## Strain along [001] under uniaxial stress and the minimum direct gap of HfTiO4 (I4_1md)

For HfTiO4 (I4_1md), we look for the strain along [001] under uniaxial stress at which the minimum direct gap equals 4.23 eV within a tolerance of 0.01 eV. The answer is found by running HSE06 calculations in the unnamed plane-wave code at several settings. The settings available for runs are 0, +1.2, +2.4 and +3.6 %, and each run uses exactly one of them.

The first run, at +3.6 %, gives 4.09 eV. The search began at one end of the settings, where the result turned out too low. Only one direction was left open after that, and the following run, at +1.2 %, gave 4.17 eV. From a straight line through the previous two points, the target should lie at about -0.6 %. The run at 0 %, the closest setting available, returns 4.23 eV. This is within the tolerance of the target, so the search ended here after three runs.